The candidates are 11 point defects in crystals that contain germanium. The goal is a maximum gap near the Fermi level of 1.1 eV, within 0.2 eV. Each candidate is calculated separately with r2SCAN in the unnamed code. Each candidate has a distance to the site's neighbours from earlier calculations. These values are collected in the following table.

| candidate | crystal structure | defect | mean distance to neighbours (Å) |
|---|---|---|---|
| CuIrGeS4 | Imma | Al-doped, cell of 28 atoms | 2.398 |
| Si3GeO8 | Immm | Al-doped, cell of 48 atoms | 1.860 |
| ZnGeP2 | I-42d | Se-doped, cell of 32 atoms | 2.514 |
| In2Ge2O7 | C2/m | 25% Si | 1.637 |
| Mg2SiGeO6 | R3 | In-doped, cell of 40 atoms | 2.104 |
| Al6Ge5 | R-3c | Sn-doped, cell of 44 atoms | 2.774 |
| Si4GeSn | P3m1 | Al-doped, cell of 24 atoms | 2.449 |
| CdCu2GeSe4 | I-42m | Ga-doped, cell of 32 atoms | 2.416 |
| InGeTe3 | – | 4.17% P, sheet | 2.295 |
| SiGe | wurtzite | As-doped, cell of 36 atoms | 2.436 |
| SiGe3O8 | C2 | 8.33% Bi | 2.100 |

Among point defects in crystals that contain germanium, a larger distance to the site's neighbours mostly goes with a smaller maximum gap near the Fermi level. The search uses this to choose the next candidate.

1. The search begins with Al-doped Si3GeO8, which gives a maximum gap near the Fermi level of 5.1 eV.
2. This result is too high. The next candidate therefore has a larger distance to the site's neighbours. It is Al-doped Si4GeSn, with a distance to the site's neighbours of 2.449 Å. Its result is 0.5 eV.
3. Fitting a straight line to the last two results gives a distance to the site's neighbours of about 2.372 Å. Of the candidates left, Al-doped CuIrGeS4 is closest, with 2.398 Å. It yields 0.8 eV.
4. The target is higher than this result. The next choice is InGeTe3 with 4.17% P, whose distance to the site's neighbours is smaller, at 2.295 Å. It gives 1.2 eV.

Its result matches the target of 1.1 eV within the tolerance. This crystal is the one sought.